Goal: find the share of Al replaced by Zn at which VAl3 (I4/mmm) has a density of 6.58 g/cm³, within 0.20 g/cm³. We use r2SCAN calculations in the unnamed plane-wave code. The data set covers 0, 16.7, 83.3 and 100 % and no other settings.

First run: at 16.7 %, 4.36 g/cm³.

The result is below the target. A second run at 83.3 % shows the direction. It gives 6.49 g/cm³. This is close enough to 6.58 g/cm³. The search is complete.